Finding the biaxial strain in the (0001) plane that gives Si3GeO8 (P3) a chosen density

At which biaxial strain in the (0001) plane does the density of Si3GeO8 (P3) come to 2.37 g/cm³, within 0.01 g/cm³? Calculations with PET-OMAD-S in UPET give the answer. Results can be looked up for the settings -2.4, -1.2, 0, +1.2 and +2.4 %, but not for any intermediate setting.

We start at +2.4 %, which gives 2.32 g/cm³. Given that the value is too low and that stretching a crystal usually lowers its density, the appropriate next setting is 0 %. It yields 2.42 g/cm³. Drawing a straight line through the last two results, we expect the target at about +1.2 %. The run at +1.2 %, the nearest setting we can use, gives 2.37 g/cm³. This is within the tolerance, so the search stops here.